# Picking a crystal from crystals of three elements by its maximum zone-centre phonon frequency without LO shift

Using PBE+D3(BJ) in VASP, we calculate the maximum zone-centre phonon frequency without LO shift of 12 crystals of three elements one by one until a value of 976.7 cm⁻¹, within 30.0 cm⁻¹, turns up.

The table below gives the known mean atomic mass of every candidate.

```
candidate         mean atomic mass (u)
ZrPtS4 (P3m1)                     69.1
CdHgI4 (P-4m2)                   136.8
HfMoS4 (P2/m)                     67.1
ZrRe2O8 (P-3m1)                   53.8
As4P3I3 (Cm)                      77.3
LiH2N (P4_2/ncm)                   5.7
GaInS2 (P3m1)                     62.2
NbI2O (C2)                        90.7
TiPbCl6 (R3)                      58.5
MgSn3O4 (P4mm)                    55.6
YScO3 (P3m1)                      36.4
Hf3TiS8 (P2/m)                    70.0
```

We choose candidates with one rule in mind: in earlier results for crystals of three elements, those with a higher mean atomic mass mostly had a lower maximum zone-centre phonon frequency without LO shift. We start with ZrPtS4. Its maximum zone-centre phonon frequency without LO shift comes out as 342.8 cm⁻¹. That's too low, so next is a crystal with a lower mean atomic mass: ZrRe2O8, at 53.8 u. It gives 963.5 cm⁻¹. The result is close enough to 976.7 cm⁻¹, so we have found the crystal we were after.